Which of 15 films that contain arsenic had an electron affinity of 4.06 eV, within 0.04 eV? To find out, we calculated the electron affinity of one candidate at a time, using LAK in VASP. As a first step, done beforehand, the crystal structures had been relaxed with r2SCAN. For each candidate, the band gap was available from earlier calculations, and we gathered these values into the table below.

| candidate | crystal structure | film | band gap (eV) |
|---|---|---|---|
| InAs(110) | zinc blende | 12.9 Å | 1.1 |
| GaInAs2(11-20) | P3m1 | 8.3 Å | 1.7 |
| GaAs(110) | zinc blende | 12.1 Å | 1.4 |
| Al3GaBiAs3(11-20) | R3m | 10.3 Å | 0.8 |
| Al5SbAs2P2(010) | Imm2 | 4.0 Å | 1.7 |
| Al2GaAs2P(11-20) | P3m1 | 7.9 Å | 1.7 |
| BSi2As(110) | I-42d | 3.6 Å | 0.4 |
| BeSiAs2(110) | I-42d | 11.3 Å | 0.9 |
| RbAsF6(11-20) | R-3 | 11.4 Å | 6.6 |
| AlIn2As3(010) | Imm2 | 18.9 Å | 1.4 |
| GaIn4As5(11-20) | R3m | 4.2 Å | 1.9 |
| Al3AsPN(11-20) | P3m1 | 7.3 Å | 1.9 |
| MgBe2As2(11-20) | P-3m1 | 7.5 Å | 1.5 |
| AlGa2Sb2As(100) | Imm2 | 8.6 Å | 0.9 |
| In3SbAsP(100) | Imm2 | 10.9 Å | 0.9 |

Among films that contain arsenic, a larger band gap had mostly gone together with a smaller electron affinity in earlier results. This pattern helped us decide which candidate to try.

We began with Al3AsPN(11-20) and obtained an electron affinity of 3.64 eV. Too low. We moved to a crystal with a smaller band gap and chose Al3GaBiAs3(11-20), at 0.8 eV. Its result was 4.02 eV. This crystal met the target of 4.06 eV within the tolerance, so we stopped.